We determine the pressure at which the lattice parameter a of ZnO (zinc blende) reaches 4.46 Å within 0.01 Å, using PET-MAD-S 1.6+D3(BJ) calculations in UPET 0.3.1. Calculations are available only at the following settings: 0, 2, 4 and 8 GPa.

Starting at 0 GPa, the calculation returns 4.54 Å. The result so far is too high. Given that pressure usually shortens the lattice parameters, 4 GPa is chosen next and yields 4.50 Å. A straight line through the last two runs reaches the target at about 8.0 GPa. The nearest available setting, 8 GPa, gives 4.46 Å. This meets the target of 4.46 Å within tolerance, and the search stops.